**Search among crystals of two elements for a target maximum lasting d-shell moment**

The aim is to find, among 12 crystals of two elements, one with a maximum lasting d-shell moment of 0.466 μB, within 0.100 μB. Candidates are calculated one at a time with PBEsol+DMFT in w2dynamics. PBEsol was used beforehand to relax the crystal structures. The calculations assume a paramagnet at 600 K.

Each candidate's maximum instantaneous d-shell moment, known from earlier calculations, is given in the following table.

```
candidate         max. instantaneous moment of a d shell (μB)
Co5B2 (C2/c)                                             1.52
Al3Pd5 (Cmmm)                                            0.69
V3W (P4/mmm)                                             1.92
CoAg (P4/mmm)                                            1.87
NiCl3 (R-3c)                                             1.39
Nb2C (CdI2 type)                                         1.68
MnCo (CsCl type)                                         3.39
Nb2Se5 (C2/m)                                            1.68
RuMo (Pmma)                                              1.78
MnAu4 (C2/m)                                             3.97
MoAs (NiAs type)                                         1.74
VCo2 (Immm)                                              1.86
```

Earlier results for crystals of two elements show that those with a larger maximum instantaneous d-shell moment mostly have a larger maximum lasting d-shell moment, and this guides the choice.

For the first candidate, Nb2Se5, the result is 0.013 μB.

V3W follows, as its maximum instantaneous d-shell moment of 1.92 μB is larger and the last result was too low. The result is 0.392 μB.

Here the result falls within the tolerance, identifying this crystal as the one looked for.